The share of Mo replaced by W at which Mo2Te3Se (Pmm2) reaches a desired effective hole mass

To find where the effective hole mass of Mo2Te3Se (Pmm2) comes to 0.701 mₑ, within 0.009 mₑ, we vary the share of Mo replaced by W and calculate each setting with GLLB-SC in GPAW. Before these calculations, rev-vdW-DF2 relaxes the crystal structures. Only the settings 25, 50, 75 and 100 % are available for calculation.

The first run, at 50 %, gives 0.663 mₑ.

Too low. To find the direction, we add a run at 100 % and obtain 0.525 mₑ.

Drawing a straight line through the two latest points puts the target near 36 %. At 25 %, the nearest setting we can use, the value is 0.704 mₑ.

The value falls inside the tolerance around the target, which ends the search after three runs.